The aim here is to find the strain along [110] under uniaxial stress at which GaInAs2 (P-4m2) attains a volume per atom of 25.811 Å³, to within 0.020 Å³. The answer comes from calculations with AM05, run in VASP. Calculations are available only at the following settings: -1.5, 0, +1.5 and +3 %.

The search begins at 0 %, where the result is 25.533 Å³. It is well established that stretching a crystal usually gives it more volume. As the current result was too low, the setting +3 % was the sensible next choice, and it returned 25.806 Å³. This meets the target within the tolerance, and two runs were needed in all.